## Finding the biaxial strain in the (001) plane that gives ScGaN2 (P4/mmm) a chosen density

The task was to set the biaxial strain in the (001) plane so that ScGaN2 (P4/mmm) had a density of 5.26 g/cm³, within 0.01 g/cm³. Calculations with PET-OMat-S in UPET answered it. Runs were possible only at 0, +1.5, +3 and +4.5 %.

First we tried 0 %. That gave 5.47 g/cm³. Stretching a crystal usually lowers its density. The value so far was too high, so this fixed the side to search. We ran +3 % and obtained 5.27 g/cm³. The result was close enough to the target of 5.26 g/cm³. The search ended after two runs.